Search over strain along [100] under uniaxial stress for a set mean nearest-neighbour distance of NiGe (Pnma)

The question is which strain along [100] under uniaxial stress brings the mean nearest-neighbour distance of NiGe (Pnma) to 2.3295 Å, within 0.0005 Å. Calculations with PBEsol in GPAW answer it. Runs are possible only at -1.6, -0.8, 0, +0.8 and +1.6 %.

The search starts at 0 %. The result is 2.3240 Å.

So far the result is too low. Since stretching a crystal usually moves its atoms apart, the next setting is +1.6 %. It gave 2.3297 Å.

This is close enough to 2.3295 Å. The search is complete.